To find the pressure that gives Si (diamond) a Grüneisen parameter of 0.00 (within 0.02), I ran a series of PBEsol calculations in VASP 6.6.1. Only the following settings can be run: 0, 2, 4, 6 and 8 GPa.

Starting at 4 GPa, the calculation gives 0.19. The value is above the target. With only one point the direction is unknown, so I tried 0 GPa next, which gives 0.38. A linear estimate based on the last two runs suggests 8.0 GPa. The closest setting is 8 GPa, and the calculation there gives -0.04. The results at 4 GPa and 8 GPa bracket the target. A run at 6 GPa, in between, gives 0.08. The neighbouring settings 6 GPa and 8 GPa give results on either side of 0.00, but both miss the tolerance, and there is nothing in between to try. The better of the two is 8 GPa, with -0.04. Linear interpolation between them suggests the target would be reached at about 7.3 GPa.